### The minimum direct gap of crystals of two elements and the choice of a suitable crystal

Among 10 crystals of two elements, one is sought whose minimum direct gap equals 2.518 eV within 0.050 eV. The candidates are calculated one after the other with mBEEF in VASP 6.6.1. The crystal structures had been relaxed with r2SCAN+rVV10 before these calculations. The following table gives the mean atomic mass of all candidates, as known beforehand.

| candidate | structure | mean atomic mass (u) |
|---|---|---|
| Se2C | Pnma | 57 |
| Se2C | Pna2_1 | 57 |
| Se2C | rutile | 57 |
| PbS | Cmcm | 120 |
| CrF6 | R-3 | 24 |
| ZnS | Cmcm | 49 |
| PbS | rock salt | 120 |
| SnO | Pmn2_1 | 67 |
| MgS | Cmcm | 28 |
| Se2C | Pa-3 | 57 |

The choice is guided by earlier results for crystals of two elements: where the mean atomic mass is higher, the minimum direct gap mostly takes a smaller value. Starting with PbS (Cmcm), the calculated minimum direct gap is 1.511 eV. To raise the result, the search moves to a lower mean atomic mass: Se2C (Pnma), with 57 u, gives 2.485 eV. The search is thus complete: this crystal meets the requirement within the tolerance.